Which of 11 crystals that contain tin has a formation energy of -0.51 eV/atom, within 0.08 eV/atom? Candidates are calculated one after another with r2SCAN, run in the unnamed plane-wave code.

Values of volume per atom from earlier calculations are given for each candidate in the table below.

| candidate | volume per atom (Å³) |
|---|---|
| MnCuAgSnSe4 (I-4) | 25.286 |
| Si3Sn9O16 (C222) | 14.379 |
| Fe2SnPbO6 (P4/mmm) | 11.368 |
| SnSiO4 (Pnc2) | 9.793 |
| Mg5Sn2O7 (C2/m) | 12.415 |
| Si2SnC (Pmn2_1) | 17.850 |
| CaLaSn (P6_3/mmc) | 31.254 |
| Ca2Sn (P6_3/mmc) | 30.019 |
| SrSnS2 (P2_1/c) | 26.675 |
| Ag2AuPdSn2 (P4/nmm) | 19.438 |
| Ge3SnO8 (C2) | 15.310 |

The choice was guided by earlier results for crystals that contain tin: where the volume per atom is larger, the formation energy is mostly higher as well. First candidate: SnSiO4. Result: -2.23 eV/atom. To bring the result up, MnCuAgSnSe4 is calculated next, with a larger volume per atom of 25.286 Å³. It gives -0.47 eV/atom. This crystal is the one sought, and the search ends.